For BeTe (NiAs type), the pressure is sought at which the density amounts to 7.19 g/cm³, with a tolerance of 0.06 g/cm³. Calculations with HSE03 in VASP serve to find it. The settings open to calculation are restricted to 0, 5, 10 and 20 GPa.

The search is begun at 0 GPa, where 5.96 g/cm³ is obtained. The value obtained so far is too low. Since pressure raises the density, the next run is made at 5 GPa, which gives 6.34 g/cm³. From a straight line through the two most recent results, the target is expected at about 16.2 GPa. At 20 GPa, the closest setting available, 7.21 g/cm³ is obtained. The deviation from the target of 7.19 g/cm³ is within the tolerance, so the search stops here, after three runs in all.